We asked at which strain along [111] under uniaxial stress the mean nearest-neighbour distance of NbCo4Mo (F-43m) reaches 2.4471 Å, to within 0.0007 Å, and answered this with PBEsol calculations in VASP. The setting can take only the values 0, +1, +2 and +3 %, and no other values were available for the calculations.

At 0 %, the first calculation yields 2.4576 Å. Because the first run was made at an extreme setting and its value came out too high, the search can move in one direction only. With +1 %, the result is 2.4515 Å. A straight line through the last two runs reaches the target at about +1.7 %. The nearest available setting is +2 %, which gives 2.4470 Å. The result falls within the tolerance, which completes the search after three runs.

The following table gives the complete list of runs, kept in the order in which they were done.

```
strain (%)  mean nearest-neighbour distance (Å)
0                                        2.4576
1                                        2.4515
2                                        2.4470
```